## Finding the share of S replaced by Te that gives PbS (rock salt) a target lattice parameter a

We search for the share of S replaced by Te at which the lattice parameter a of PbS (rock salt) reaches 6.45 Å within 0.03 Å, computing each run with PET-OMAD-S in UPET 0.3.1. Runs are possible only at 0, 25, 50, 75 and 100 %, and the search therefore stays within this set.

At 25 %, the first calculation yields 6.08 Å. The result falls short of the target. We test 50 % to learn which way the value moves and get 6.21 Å.

A straight line through the last two runs reaches the target at about 96 %. The nearest available setting is 100 %, and it gives 6.44 Å. This lies within the tolerance, and the search ends after three runs.